The aim here is to find the strain along [001] under uniaxial stress that gives Ba2SrIrO6 (Fm-3m) a volume per atom of 16.050 Å³, within 0.020 Å³. All runs use PET-OMat-S, in UPET 0.3.1. Runs are available only at -3, -2, -1 and 0 %.

The first setting is -3 %. It gives 15.946 Å³. The next run uses -1 % and gives 16.155 Å³. This choice follows from the last result, which was too low, and from the fact that stretching a crystal usually gives it more volume. A straight line through the last two points crosses the target at about -2.0 %. The run at -2 %, the nearest setting, gives 16.050 Å³. This is within the tolerance. The search ends here.

For reference, the runs are listed below in the order in which they were made.

```
strain (%),volume per atom (Å³)
-3,15.946
-1,16.155
-2,16.050
```